Which biaxial strain in the (100) plane gives Cs2SnI3Br3 (Fmm2) a volume per atom of 44.917 Å³? The tolerance is 0.100 Å³. Runs with PBE in the unnamed code settle this. Only the settings -2.4, -1.2, 0, +1.2 and +2.4 % are available for runs.

A first calculation at 0 % yields 44.465 Å³.

The value so far is too low. It is known that stretching a crystal usually gives it more volume. The next setting is chosen on the side this points to. That setting is +1.2 %. It gives 44.942 Å³.

The result matches the target of 44.917 Å³ within the tolerance. The search stops after two runs.